Task: find the pressure at which the volume per atom of KScTi2O6 (Pmm2) reaches 11.242 Å³, within 0.080 Å³. Calculations use SevenNet-l3i5 in SevenNet. Runs can only be made at the following settings: 0, 5, 10 and 15 GPa.

A first run at 0 GPa gives a value of 12.876 Å³.

Status: the value is too high. It is known that pressure lowers the volume per atom. Setting 5 GPa lies on the side this indicates, and its result is 12.206 Å³.

The last two runs, joined by a straight line, point to roughly 12.2 GPa. Run at 10 GPa: 11.695 Å³.

A straight line through the two latest points meets the target near 14.4 GPa, so 15 GPa is chosen. Result: 11.220 Å³.

That meets the target of 11.242 Å³ within the set tolerance, so no further runs are needed.